**Pressure needed for a given volume per atom in MgAu (CsCl type)**

For MgAu (CsCl type), the aim is to locate the pressure at which the volume per atom equals 17.26 Å³ within 0.08 Å³. The runs below were done with PBEsol in VASP. For this question the available runs cover 0, 4, 8 and 12 GPa only.

At 8 GPa, the starting point, the calculation yields 16.07 Å³. Given that pressure lowers the volume per atom, a result that is too low calls for a move toward 0 GPa. The run there gives 17.27 Å³. The result lies within the allowed deviation from the target, so the search ends after two runs. If one interpolates between the runs, the point where the value is exactly 17.26 Å³ lies near 0.07 GPa.